Calculations with PET-MAD-S 1.6, run in UPET, are used to find the strain along [11-20] under uniaxial stress that gives SrMg2N2 (P-3m1) an isotopically pure lattice thermal conductivity at 300 K of 10.47 W/(m K) within 0.06 W/(m K). Only the settings -1.6, -0.8, 0, +0.8 and +1.6 % are available for runs.

The search begins at 0 %, with a result of 10.24 W/(m K). Too low. With one run only, the direction is unclear, and a second run at -1.6 % is made. It yields 10.64 W/(m K). A linear estimate through the two latest runs gives about -0.92 %. The run at the nearest setting, -0.8 %, yields 10.32 W/(m K). Result: no setting found. The target (10.47 W/(m K)) lies between the values from -1.6 % and -0.8 %, two neighbouring settings, and both miss the tolerance. The closest value is 10.32 W/(m K), from -0.8 %. A linear estimate between them gives about -1.18 %.

All runs described above are listed below in the order in which they were made.

```
strain (%),"lattice thermal conductivity at 300 K, single isotopes (W/(m K))"
0,10.24
-1.6,10.64
-0.8,10.32
```